I looked among 12 sheets that contain tin for a minimum direct gap of 4.775 eV, within 0.080 eV. The minimum direct gap was calculated for one candidate after another, with r2SCAN+D3(BJ) in the unnamed plane-wave code. For each candidate, the mean nearest-neighbour distance is already known from earlier calculations. I collect these values in the following table.

| candidate | form | mean nearest-neighbour distance (Å) |
|---|---|---|
| ZnSnSe2 | single layer | 2.546 |
| ZrHfSn2S8 | 2 layers | 2.540 |
| MgSn2O3 | single layer | 2.093 |
| GeSnS4 | 3 layers | 2.260 |
| SnS2 | 2 layers | 2.570 |
| Ga2SnI6 | 2 layers | 2.629 |
| Sn4Se7S | single layer | 2.674 |
| SnF4 | 2 layers | 1.942 |
| Sn3Se5S | single layer | 2.664 |
| MgSn5O6 | single layer | 2.122 |
| Sn2AsPCl2 | 2 layers | 2.403 |
| Zr2TiSnN4Cl4 | 2 layers | 2.199 |

I relied on a trend seen in earlier results for sheets that contain tin: where the mean nearest-neighbour distance is larger, the minimum direct gap mostly falls. My first calculation was for Sn2AsPCl2. The result is 0.695 eV. Too low, so I looked for a smaller mean nearest-neighbour distance and took SnF4 (1.942 Å). The result is 4.800 eV. This crystal is the one I was looking for.